# Screening of crystals of space group P3m1 by maximum zone-centre phonon frequency without LO shift

To find which of 9 crystals of space group P3m1 has a maximum zone-centre phonon frequency without LO shift of 315 cm⁻¹ within 20 cm⁻¹, calculations with PBEsol in Quantum ESPRESSO 7.5 were carried out candidate by candidate.

The candidates are listed below together with their known mean atomic mass.

| candidate | mean atomic mass (u) |
|---|---|
| MgCdNF | 42.4 |
| Be2HgS3 | 52.5 |
| Hf2Si3C5 | 50.1 |
| AlGa2As2P | 57.9 |
| AlSbP2 | 52.7 |
| ZnHgSe2 | 106.0 |
| ZnCdSe2 | 83.9 |
| AlGaBP3 | 33.4 |
| MgCdTe2 | 98.0 |

Among crystals of space group P3m1, a higher mean atomic mass has been found in earlier results to go mostly with a lower maximum zone-centre phonon frequency without LO shift, and the choice of candidates was guided accordingly.

For AlGaBP3, the first candidate, the calculation gave 706 cm⁻¹. Too high a result led to the choice of a crystal with a higher mean atomic mass, namely ZnCdSe2 (83.9 u), which yielded 209 cm⁻¹. This result is too low, so a candidate with a lower mean atomic mass was taken next: AlGa2As2P, with a mean atomic mass of 57.9 u. It gave 411 cm⁻¹. The search was concluded without a match. On the basis of the results obtained and the rule by which the search was guided, the sought crystal would be expected to have a mean atomic mass between 57.9 u and 83.9 u, but none of the remaining untried candidates falls in that range. The closest value found was that of AlGa2As2P, at 411 cm⁻¹.